A search was made for the share of Sn replaced by Ge that brought the volume per atom of Si2SnC (R3m) to 18.373 Å³, within 0.100 Å³, using calculations with PBE in the unnamed plane-wave code. Runs were possible only at the following settings: 0, 33.3, 66.7 and 100 %.

At 66.7 %, the initial calculation yielded 16.864 Å³.

The value was below the target. To establish the direction of change, a second run was made at 0 %, and it gave 18.382 Å³.

This met the target of 18.373 Å³ within the tolerance, and no further runs were made.